The question for CdSnPbTe4 (R3m) is this: at which strain along [0001] under uniaxial stress does its volume per atom come to 31.154 Å³, within 0.010 Å³? Calculations with rev-vdW-DF2 in VASP 6.6.1 will tell us. The calculations, however, can be carried out only at -4.5, -3, -1.5 and 0 %, so any answer has to come from among these settings.

Our first run is made at 0 % and returns 31.445 Å³. We know that stretching a crystal usually gives it more volume. With the current value too high, this points us toward −3 %, and the run there gives 31.263 Å³. If we draw a straight line through the last two results, it meets the target at roughly −4.8 %. We therefore run at −4.5 %, the closest setting available, and obtain 31.160 Å³. That falls within the tolerance, so no further runs are needed, and the search is complete after three runs.